# Matching a required minimum direct gap within crystals of space group R-3m

This memo records a search among 11 crystals of space group R-3m for a minimum direct gap of 0.97 eV within 0.10 eV, calculating one candidate at a time with PBE in VASP. Known formation energies of the candidates, from earlier calculations, are as follows.

| candidate | formation energy (eV/atom) |
|---|---|
| Mg6ZnSe7 | −1.113 |
| Zr5SiN8 | −1.271 |
| Na2CdSe2O6 | −1.199 |
| Sc3In2N5 | −0.992 |
| Mg6ZnO7 | −2.526 |
| YAlN2 | −1.244 |
| SrMgI4 | −1.280 |
| NaTlCl2 | −1.417 |
| Mg6ZnS7 | −1.294 |
| ScGa6InN8 | −0.159 |
| CdSnF4 | −2.191 |

Within crystals of space group R-3m, earlier results link a higher formation energy to a smaller minimum direct gap in most cases. The selection relies on this.

Mg6ZnO7 is calculated first. Its minimum direct gap is 3.33 eV. The result is above the target, so the next candidate has a higher formation energy: Mg6ZnSe7, at −1.113 eV/atom. It gives 1.39 eV. A straight line through the last two results places the target at a formation energy of about −0.807 eV/atom. Of the remaining candidates, Sc3In2N5 is nearest, at −0.992 eV/atom, and gives 1.85 eV. Contrary to expectation, the result for Sc3In2N5 moved away from the target. This shows that the formation energy does not account for everything. The search continues from here. To bring the value down, a crystal with a higher formation energy is taken: ScGa6InN8, at −0.159 eV/atom. Its result is 0.89 eV. The target of 0.97 eV is met by this crystal, and the search stops here.